### Among crystals of space group Pm that contain germanium: finding a crystal with a given longitudinal speed of sound

The task was to find a crystal with a longitudinal speed of sound of 4.0 km/s, within 0.1 km/s, among 11 crystals of space group Pm that contain germanium. Calculations used PET-OMat-S in UPET 0.3.1, one crystal after another.

Each candidate came with a known mean atomic mass, shown below.

| candidate | mean atomic mass (u) |
|---|---|
| Ti2V2Si3Ge | 44 |
| Ni2PtRuSi2Ge2 | 77 |
| Co2AuPdGe4 | 89 |
| Ni3Pd3SiGe2 | 74 |
| Co2Pd2Si3Ge | 61 |
| PdPtSiGe | 101 |
| PdPt3Ge4 | 123 |
| Ni2Pt6Si3Ge | 120 |
| Co2Ni2Si3Ge | 49 |
| Pt2Ir2Si3Ge | 116 |
| Co2Pt2Si3Ge | 83 |

Earlier results for crystals of space group Pm that contain germanium showed a pattern. Those with a higher mean atomic mass mostly had a lower longitudinal speed of sound. This guided the choice.

First came Co2Pt2Si3Ge. Its longitudinal speed of sound was 5.2 km/s. The result was above the target. We chose Pt2Ir2Si3Ge, whose mean atomic mass was higher at 116 u. It gave 4.7 km/s. Above the target. A crystal with a higher mean atomic mass was needed. We took PdPt3Ge4 (123 u), which gave 4.0 km/s. PdPt3Ge4 gave 4.0 km/s. That met the target of 4.0 km/s, after three runs.